### Finding the share of Ti replaced by Mg that gives TiSi2 (Fddd) the wanted lattice parameter c

I want to know at what share of Ti replaced by Mg the lattice parameter c of TiSi2 (Fddd) comes to 8.558 Å, within 0.009 Å, and I determine this from PBEsol calculations run in the unnamed code. I can run the calculation at 0, 6.25, 12.5 and 25 % and at no other setting.

The first run, at 6.25 %, gives 8.539 Å.

That is too low, and one run does not tell me which direction to go, so I tried 25 % next. It gives 8.690 Å.

The results at 6.25 % and 25 % lie on either side of the target, so the next setting is 12.5 %. It yields 8.586 Å.

The search ends without a match. Between the neighbouring settings 6.25 % and 12.5 % the result crosses 8.558 Å, but neither run is within tolerance. I record 6.25 % as the closest, with 8.539 Å, and estimate by straight-line interpolation that 8.558 Å would be reached at about 8.8 %.